Using Quantum ESPRESSO 7.5 with PBEsol, a series of runs for ZnO (rock salt) was made to locate the strain along [001] under uniaxial stress that gives a transverse strain of 0.60 % to within 0.06 %. Runs are restricted to -1.5, -0.75, +0.75 and +1.5 %.

A value of −0.27 % is obtained in the first run, at +0.75 %. Given that a crystal that is stretched in one direction usually shrinks across it, and that the value so far is too low, the next setting is −1.5 %. It gives 0.59 %. With this value inside the tolerance, the search is complete.